## Screening films that contain selenium for a wanted ionisation energy

For a set of 10 films that contain selenium, the task is to find one with an ionisation energy of 5.80 eV, within 0.04 eV. Candidates are calculated one by one with LDA in VASP. The crystal structures had been relaxed with PBE before these calculations.

Earlier calculations provide the band gap of each candidate, as listed below.

| candidate | crystal structure | film | band gap (eV) |
|---|---|---|---|
| GeSe2(110) | I-42d | 10.7 Å | 1.34 |
| BiSeCl(001) | Pnma | 15.6 Å | 1.51 |
| HgCdSe2(11-20) | P3m1 | 4.4 Å | 1.63 |
| BiSeI(010) | Pnma | 8.4 Å | 1.82 |
| Zn2CdSe2S(010) | Cm | 6.1 Å | 1.68 |
| ZnSe2(110) | Pa-3 | 9.0 Å | 0.75 |
| SnPbSe2(11-20) | R-3m | 8.7 Å | 0.79 |
| BeCdTeSe(11-20) | P3m1 | 12.5 Å | 1.39 |
| Bi2Sb2Te3Se3(010) | Cm | 8.4 Å | 0.81 |
| LiGaSe2(11-20) | R3m | 10.1 Å | 0.86 |

Among films that contain selenium, a larger band gap has mostly come with a higher ionisation energy in earlier results. The search used this to decide which candidate to try.

Starting with Zn2CdSe2S(010), the calculated ionisation energy is 5.99 eV.

This is too high, so a crystal with a smaller band gap is next: BiSeCl(001), whose band gap is 1.51 eV. It gives 6.26 eV.

The result for BiSeCl(001) moved away from the target, against the rule of thumb, so the band gap is not all that counts. The search continues. Since the value is too high, the next candidate is GeSe2(110), with a smaller band gap of 1.34 eV. Its result is 6.30 eV.

GeSe2(110) moves the result away from the target instead of closer, so other factors besides the band gap matter. The search goes on. Since the value is too high, the next candidate is LiGaSe2(11-20), with a smaller band gap of 0.86 eV. Its result is 5.79 eV.

The result matches the target of 5.80 eV within the tolerance, so this crystal is the one sought.